The aim is to identify which of 11 vanadium-doped crystals has a maximum gap near the Fermi level of 1.4 eV, to within 0.1 eV. The maximum gap near the Fermi level is calculated with r2SCAN+rVV10 in the unnamed code, one candidate at a time. Previous calculations have established the distance to the site's neighbours of each candidate. The table below presents these values.

| candidate | crystal structure | defect | mean distance to neighbours (Å) |
|---|---|---|---|
| W2SeS3 | P3m1 | V-doped, +1% biaxial strain in the (0001) plane, cell of 24 atoms | 2.367 |
| Ta2O5 | Cmmm | V-doped, cell of 28 atoms | 1.916 |
| GaP | zinc blende | V-doped, cell of 54 atoms | 2.363 |
| Cu2SiS3 | Cc | V-doped, cell of 36 atoms | 2.258 |
| Ti2GaPt2Sb | I-42d | V-doped, cell of 24 atoms | 2.863 |
| Ta3N5 | Cmcm | V-doped, cell of 48 atoms | 2.053 |
| Sb2S3 | Pnma | V-doped, cell of 40 atoms | 2.472 |
| ZnAg2GeTe4 | I-4 | V-doped, cell of 32 atoms | 2.582 |
| SrTiO3 | I4/mcm | V-doped, cell of 40 atoms | 2.698 |
| HfSiO4 | I4_1/amd | V-doped, cell of 48 atoms | 1.754 |
| ScNbO4 | P2/c | V-doped, cell of 48 atoms | 1.919 |

The choice of candidates draws on earlier results for vanadium-doped crystals, which indicate that a larger distance to the site's neighbours mostly goes together with a smaller maximum gap near the Fermi level. The search begins with V-doped GaP, for which the calculation gives 1.1 eV. This value is too low, so a crystal with a smaller distance to the site's neighbours is considered next: V-doped Ta3N5, whose distance to the site's neighbours is 2.053 Å. It gives 1.3 eV. As this value is within the tolerance of the target, the search is concluded, and this crystal is the one sought.